Finding the biaxial strain in the (110) plane at which Ca2Nb2O7 (Fd-3m) reaches a chosen strain normal to the plane

This part asks at which biaxial strain in the (110) plane the strain normal to the plane of Ca2Nb2O7 (Fd-3m) comes to 0.632 %, with a tolerance of 0.060 %. To answer this, calculations were run with PBEsol in Quantum ESPRESSO. Only a fixed set of settings is available for the runs, namely -1, -0.5, +0.5 and +1 %.

The search starts at +0.5 %, where the result is -0.287 %. Because a crystal that is stretched in a plane usually gets thinner across it, and the value at this point is too low, it makes sense to move to -0.5 %. This run gave 0.298 %.

Drawing a straight line through the last two results puts the target at about -1.07 %. The closest available setting is -1 %, and there the value is 0.600 %. This is within the tolerance of the target, so the search ends here.

All of these runs are collected in the following table, in the order they were carried out.

| strain (%) | normal strain (%) |
|---|---|
| 0.5 | -0.287 |
| -0.5 | 0.298 |
| -1 | 0.600 |